**Share of Te replaced by S and the lattice parameter b of Sc2Te2Se (single layer): locating a target value**

Find the share of Te replaced by S for which the lattice parameter b of Sc2Te2Se (single layer) equals 6.6833 Å, within 0.0200 Å. The calculations use PET-OMAD-S and run in UPET 0.3.1. Only the following settings can be computed: 0, 25, 50, 75 and 100 %.

Start with 25 %. The calculation returns 6.7763 Å. The value exceeds the target. A second point is needed to see the trend. At 75 % we get 6.4998 Å. By a linear estimate, the target is reached at about 42 %. We take 50 %, the nearest setting. The run gives 6.6871 Å. The result lies within the tolerance. We are done after three runs.